Among 11 crystals of four elements, we look for one whose minimum direct gap comes to 0.38 eV, allowing 0.09 eV. The minimum direct gap is obtained with PBE+D3(BJ) in Quantum ESPRESSO 7.5, candidate by candidate.

For every candidate the formation energy is already known from earlier calculations. The table below collects these values.

```
candidate   structure  formation energy (eV/atom)
MgIn2SiO6       P-6m2                     −1.9816
Ga3InSe3S        P3m1                     −0.5523
ZnCdI2Br2        Pmm2                     −0.9234
RbNaI2O8          R3m                     −0.6378
Bi3SbTe3S3         Pm                     −0.3257
Al2GaBN4        P-6m2                     −0.3740
AgAuICl          Pmm2                     −0.1970
Li2H2SeO           Pm                     −1.0248
GaIn5Se5S        P3m1                     −0.4917
Sb3AsTe5S         R3m                     −0.1138
AlGaSbP          P3m1                     −0.2319
```

Earlier results for crystals of four elements show that those with a higher formation energy mostly have a smaller minimum direct gap. This trend guides the choice of candidates.

For AlGaSbP, the first candidate, the calculation gives 0.25 eV. The result lies below the target. The next candidate therefore has a lower formation energy, namely Bi3SbTe3S3 at −0.3257 eV/atom, and gives 0.36 eV. Thus Bi3SbTe3S3 is the crystal sought, with a value of 0.36 eV, found after two runs.